## Selecting from crystals that contain cadmium by effective electron mass

There are 12 crystals that contain cadmium to choose from. We want an effective electron mass of 0.37 mₑ, with a tolerance of 0.01 mₑ. CP2K computes one candidate at a time with revPBE+D3(BJ). The band gap of every candidate is known from earlier calculations. It is shown below.

```
candidate    structure  band gap (eV)
Zn2Cd3SeS4         R3m           0.72
MgZnCd2Te4         I-4           1.34
CdPbTeSe          P3m1           0.63
Zn3CdO4             Pm           0.41
Mg3CdF8           C2/m           5.17
Cd2PbSe2S        I-4m2           1.12
CdCl2             R-3m           3.49
Zn3CdF8           C2/m           3.18
Ca10ZnCdO12       C2/m           3.24
Zn5CdSeS5         P3m1           1.42
Cd5TeSe4         I-4m2           0.58
ZnCdTe2            R3m           0.84
```

For crystals that contain cadmium, band gaps and effective electron masses mostly rise together in earlier results. So a larger band gap points to a larger effective electron mass. The choice follows this rule.

CdPbTeSe is calculated first. Its effective electron mass is 0.35 mₑ. The result lies below the target. So we move to a larger band gap. ZnCdTe2, with 0.84 eV, gives 0.08 mₑ. ZnCdTe2 breaks the rule of thumb. Its result moved away from the target. The band gap does not settle the matter alone. We keep searching. To bring the value up, the search moves to a larger band gap. With 3.49 eV, CdCl2 is chosen, and it gives 0.37 mₑ. That is the crystal we wanted. The search took three runs.